Among 12 crystals that contain tellurium, which one comes to a band gap of 1.899 eV, within 0.080 eV? To find out, PBE calculations are run in VASP 6.6.1, one crystal at a time. For each candidate, the formation energy is already available from earlier work. The table lists them.

| candidate | formation energy (eV/atom) |
|---|---|
| Cs2Ga2Te3S (P1) | -0.809 |
| Zn4TeSe3 (P-43m) | -0.629 |
| GeBiSbTe4 (I-4m2) | -0.032 |
| Mg3Te2Se (P6_3mc) | -0.984 |
| Mg3Zn5Te8 (Pm) | -0.566 |
| Cd2Hg2TeSeS2 (Pm) | -0.352 |
| HfSn3TeSe2S5 (P1) | -0.545 |
| ZnBeCdTe3 (P3m1) | -0.361 |
| TaNbTe8 (P422) | -0.285 |
| Mg4Te3Se (P3m1) | -0.956 |
| Zn2Be2TeSe3 (Pmm2) | -0.620 |
| LaHgTe2 (R-3m) | -0.856 |

In previous results for crystals that contain tellurium, the band gap is mostly smaller when the formation energy is higher. That trend guides which candidate to try.

The first candidate is Zn2Be2TeSe3, with a band gap of 1.504 eV. Since the value lies below the target, we take Cs2Ga2Te3S, whose formation energy is lower at -0.809 eV/atom. Its result is 1.652 eV. Below the target. Next is Mg4Te3Se, with a formation energy of -0.956 eV/atom, which is lower. The calculation gives 1.948 eV. This crystal is the one that was looked for, so the search stops here.